Which of 12 crystals that contain niobium has a density of states near the Fermi level of 0.375 states/eV per atom, within 0.030 states/eV per atom? We compute the density of states near the Fermi level one candidate at a time with LDA in SIESTA 5.4.2.

From earlier calculations, the candidates have the following mean nearest-neighbour distances:

```
candidate,mean nearest-neighbour distance (Å)
NbSeS (P-3m1),2.4949
NbMoSi4 (P4/mmm),2.6160
Sr2ZrNbO6 (P4/mmm),2.1778
Nb2Si3C5 (R3m),1.9406
TiTaNbN3 (Imm2),2.1216
TaNbS5 (I4mm),2.2918
Nb6AlP (Pm-3),2.5753
TaNbSe5 (I4mm),2.4138
NbSbI (P3m1),2.7990
NbSbS4 (P-6m2),2.5546
TaNbO4 (Cmmm),1.9982
LiNb (CsCl type),2.6574
```

The choice is guided by earlier results for crystals that contain niobium: where the mean nearest-neighbour distance is larger, the density of states near the Fermi level is mostly higher. The first candidate is LiNb, with a density of states near the Fermi level of 0.641 states/eV per atom. Too high. Next is TaNbSe5, with the smaller mean nearest-neighbour distance of 2.4138 Å, giving 0.506 states/eV per atom. By a straight line through the last two results, the target lies at a mean nearest-neighbour distance of about 2.1774 Å. The closest remaining crystal, Sr2ZrNbO6 (2.1778 Å), gives 0.200 states/eV per atom. A linear estimate from the last two results points to a mean nearest-neighbour distance near 2.3128 Å, so we take TaNbS5 (2.2918 Å), the nearest remaining, and get 0.439 states/eV per atom. After four runs, the search stops without a find. Going by the results and the search rule, the mean nearest-neighbour distance should be between 2.1778 Å and 2.2918 Å, and none of the remaining candidates has a value in that range. The closest was TaNbS5, with 0.439 states/eV per atom.